Searching crystals that contain tin for a chosen formation energy

The task is to find which of 15 crystals that contain tin has a formation energy of −2.379 eV/atom, within 0.100 eV/atom. The formation energy is calculated for one candidate at a time with SevenNet-l3i5 in SevenNet.

The table below lists the mean atomic mass of each candidate, which is already known.

| candidate | structure | mean atomic mass (u) |
|---|---|---|
| Sn3Te2S | P-3m1 | 107.23 |
| GeSn2N4 | P2_1/m | 52.30 |
| Ca2ZrSnO6 | Amm2 | 38.61 |
| Zr2GeSnO8 | Immm | 41.81 |
| Sc2SnPbO6 | R-3 | 51.18 |
| SiSn | Amm2 | 73.40 |
| W3SnC | Pm-3m | 136.45 |
| BaZr2SnO6 | Pmm2 | 53.45 |
| Nb3SnPb2O9 | P4/mmm | 63.72 |
| Co3Cu3Sn2 | Amm2 | 75.61 |
| Rh2Sn | Pnma | 108.18 |
| LaSn3 | Cu3Au type | 123.76 |
| MgRuSn4 | I4/mcm | 100.04 |
| HfSnS3O | Cm | 68.23 |
| SnPbSeS | R3m | 109.24 |

To choose the next candidate, the workflow relies on earlier results for crystals that contain tin: in these, a higher mean atomic mass mostly comes with a higher formation energy. We start with HfSnS3O, which gives −1.225 eV/atom. The target lies below this result, so the search continues with Ca2ZrSnO6, which has a lower mean atomic mass of 38.61 u. It yields −2.621 eV/atom. A linear estimate based on the last two results points to a mean atomic mass of about 43.74 u. The nearest candidate still available is Zr2GeSnO8, with 41.81 u. It gives −2.422 eV/atom. That settles it after three runs: this crystal is the one we were looking for.